Setting the pressure to obtain a target band gap for BaSrO2 (P4/mmm)

Using Quantum ESPRESSO and r2SCAN, we look for the pressure at which the calculated band gap of BaSrO2 (P4/mmm) equals 2.38 eV, allowing a deviation of 0.02 eV. The crystal structures used here had been relaxed beforehand with PBEsol. For this task, the runs have been set up at 0, 3, 6 and 12 GPa and at no other settings.

We begin with a run at 0 GPa, which gives 2.61 eV.

Since the first run already sat at an end of the range and came out too high, the search can only move the other way. 6 GPa gives 2.38 eV. This meets the target of 2.38 eV within the tolerance, and the search is complete.